Using PBE in VASP, we calculate the maximum zone-centre phonon frequency without LO shift of one candidate at a time, looking among 12 crystals that contain calcium for one that gives 297 cm⁻¹ within 20 cm⁻¹. Earlier calculations give the mean nearest-neighbour distance for every candidate, as shown in the following table.

```
candidate,structure,mean nearest-neighbour distance (Å)
BaCaZr2O6,Pmm2,2.17
SrCaZr2O6,P4/mmm,2.24
K2CaC2O6,R-3m,1.68
Ca3SbN,Pm-3m,2.64
Ba2CaWO6,I4/m,2.15
CaLiAlP2,Pmmm,2.56
CaZnCdS3,P3m1,2.49
Na3CaYSe4,P-43m,2.83
CaF2,fluorite,2.39
CaPbSe2,P4/mmm,3.05
Ca2PbP2,P-4m2,2.96
Ca2PI,R-3m,3.00
```

For crystals that contain calcium, earlier results suggest that a larger mean nearest-neighbour distance usually goes with a lower maximum zone-centre phonon frequency without LO shift. This helps us decide which candidate to try.

1. Starting with Ca2PI, we get a maximum zone-centre phonon frequency without LO shift of 244 cm⁻¹.
2. We are below the target, so we go to Ca2PbP2, whose mean nearest-neighbour distance of 2.96 Å is smaller. This gives 227 cm⁻¹.
3. The result for Ca2PbP2 moved away from the target, against the rule of thumb. So the mean nearest-neighbour distance is not all that counts, and we go on with the search. We are below the target, so we go to Na3CaYSe4, whose mean nearest-neighbour distance of 2.83 Å is smaller. This gives 257 cm⁻¹.
4. From a linear estimate through the last two points, the target lay near a mean nearest-neighbour distance of 2.66 Å. The nearest candidate left was Ca3SbN, with 2.64 Å. Its result was 303 cm⁻¹.

This crystal matches the target closely enough, and the search is complete.